Which of 13 sheets that contain gallium has a band gap of 2.26 eV, within 0.10 eV? The band gap is calculated for one candidate at a time with r2SCAN+D3(BJ) in VASP.

The candidates and their mean nearest-neighbour distances, as found in earlier calculations, are these:

```
candidate                    form  mean nearest-neighbour distance (Å)
GaInSe2      parallel, Se over Ga                               2.5554
GaSe         parallel, Se over Se                               2.4439
GaTlTeSe                 3 layers                               2.6585
GaIn3Se2S2               2 layers                               2.4924
Ga2In2SeS3           single layer                               2.3876
Ga2InSe3             single layer                               2.4997
Ga2In4TeSe5              2 layers                               2.5825
Ga2SeS                   4 layers                               2.3925
GaSb         parallel, Sb over Sb                               2.7502
Ga5InSe6             single layer                               2.4641
Ga2TeSe      parallel, Te over Ga                               2.4963
Ga4Se3S              single layer                               2.4066
GaIn5Te3Se3              2 layers                               2.6374
```

For sheets that contain gallium, previous calculations show a trend: as the mean nearest-neighbour distance rises, the band gap mostly falls. A larger mean nearest-neighbour distance therefore suggests a smaller band gap.

The calculation for GaInSe2, the first candidate, gives 1.47 eV. To raise the result, we choose GaSe, whose mean nearest-neighbour distance of 2.4439 Å is smaller. The calculation gives 2.21 eV. This result lies within the tolerance, which identifies the crystal being searched for.